The aim is to establish, by LDA calculations in CP2K 2026.2, the biaxial strain in the (0001) plane at which the volume per atom of SnSb2Te4 (R-3m) equals 30.453 Å³ to within 0.070 Å³. Only the settings -2.4, -1.2, 0, +1.2 and +2.4 % are available for calculation.

The initial run was made at 0 % and gave 31.180 Å³. Because stretching a crystal usually gives it more volume, a value that is too high points towards -1.2 %. That setting is run next and yields 30.846 Å³. The last two runs, joined by a straight line, point to about -2.6 %. The run at -2.4 %, the nearest available, gives 30.496 Å³. That lies within tolerance, and no further runs are needed.